Which of the films with (0001) faces has the wanted ionisation energy

You want to know which of 12 films with (0001) faces comes to an ionisation energy of 3.92 eV, give or take 0.10 eV. I work through them one at a time with PBEsol in GPAW 26.7.0. Here is the band gap for each candidate, as known from earlier calculations.

```
candidate       crystal structure                              film  band gap (eV)
Lu2S3(0001)                  R-3c                             6.0 Å           1.66
GeO2(0001)                 P3_221                            15.2 Å           3.47
SiSn(0001)               P6_3/mmc                   6.9 Å, H-capped           0.70
SrCd2As2(0001)              P-3m1                            14.7 Å           0.22
Si3F(0001)                      –  10 Å, H-capped, F at the surface           0.56
Sn3N4(0001)                P6_3/m                             3.4 Å           1.24
Na3Bi(0001)              P6_3/mmc                             9.6 Å           0.16
CaMg2Sb2(0001)              P-3m1                            22.4 Å           1.03
GaAs(0001)                   R-3m                             6.7 Å           0.59
YOF(0001)                    R-3m                            12.5 Å           4.65
C(0001)                  P6_3/mmc                   8.3 Å, H-capped           2.51
K3Sb(0001)               P6_3/mmc                            16.0 Å           0.51
```

Among films with (0001) faces, a larger band gap mostly goes with a higher ionisation energy, according to earlier results. That guides which candidate I try. The first candidate is Sn3N4(0001), with an ionisation energy of 6.14 eV. That is too high, so I take a crystal with a smaller band gap next: Na3Bi(0001), whose band gap is 0.16 eV. It gives 2.86 eV. A linear estimate places the target at a band gap near 0.51 eV. Among the remaining crystals, K3Sb(0001) with 0.51 eV is closest. It gives 2.38 eV. The value for K3Sb(0001) moves away from the target, which shows that the band gap is not the whole story. Since the result lies below the target, I pick CaMg2Sb2(0001), whose band gap is larger at 1.03 eV. It gives 3.89 eV. This meets the target 3.92 eV within the tolerance, and the search ends with this crystal.